**Finding the thickness of a hydrogen-capped film with (001) faces that gives Ge (diamond) a chosen band gap**

Our task is to find the thickness of a hydrogen-capped film with (001) faces for which the band gap of Ge (diamond) comes to 1.8 eV, allowing a deviation of 0.1 eV. The calculations are done with PBEsol in VASP. Keep in mind that the search is limited to the settings 5.7, 7.1, 8.5 and 10 Å, because runs can only be carried out at these.

The first run, at 7.1 Å, gives 1.4 eV. The result lies below the target, but from a single run the right direction is unknown. A run at 10 Å gives 1.1 eV. The change went in the wrong direction, so the next run is at 5.7 Å, on the opposite side, giving 1.8 eV. That is close enough to the target of 1.8 eV, and no further runs were needed. In total the search took three runs.